**Matching a set density of states near the Fermi level within a group of crystals of space group P3m1 that contain nitrogen**

There are 10 crystals of space group P3m1 that contain nitrogen to choose from. We look for one with a density of states near the Fermi level of 0.396 states/eV per atom, within 0.010 states/eV per atom. The density of states near the Fermi level is calculated with PBE in Quantum ESPRESSO 7.5, one candidate at a time.

The table below lists the volume per atom of each candidate from earlier calculations.

```
candidate	volume per atom (Å³)
Al2Ga2AsN3	13.549
NbRuN2	12.588
Ga3InAsN3	15.483
Al2Ga2PN3	13.177
Al2GaAs2N	18.920
TaW2CN2	10.637
Hf2TiCN2	11.340
Ti2CrCN2	9.456
TaNbN	13.685
Al2Ga2SbN3	15.438
```

Earlier results for crystals of space group P3m1 that contain nitrogen show a trend. Those with a larger volume per atom mostly have a lower density of states near the Fermi level. We use this to choose the next candidate.

First comes TaW2CN2. The calculated density of states near the Fermi level is 0.338 states/eV per atom. This is too low. So we pick a crystal with a smaller volume per atom: Ti2CrCN2, with 9.456 Å³. It gives 0.397 states/eV per atom. The value agrees with 0.396 states/eV per atom within the tolerance. So this crystal is the one we wanted.